The question here is at which share of Al replaced by Sc the mean nearest-neighbour distance of AlN (P4_2/mnm) comes to 1.87 Å, to within 0.01 Å. Calculations with PBEsol in VASP are used to find it. We are restricted here to a fixed set of settings, namely 0, 25, 50, 75 and 100 %.

We begin at 25 %, which gives 1.90 Å. We are too high so far, but one point alone does not show the direction. A run at 75 % gives 1.99 Å. Fitting a straight line to the last two points, we expect the target at roughly 8 %. The closest available choice, 0 %, yields 1.87 Å. The result is within the tolerance of the target value, so no further runs are needed. In total the search took three runs.

To close, the runs are set out below in the sequence in which they were done.

```
share replaced (%)  mean nearest-neighbour distance (Å)
25                                                 1.90
75                                                 1.99
0                                                  1.87
```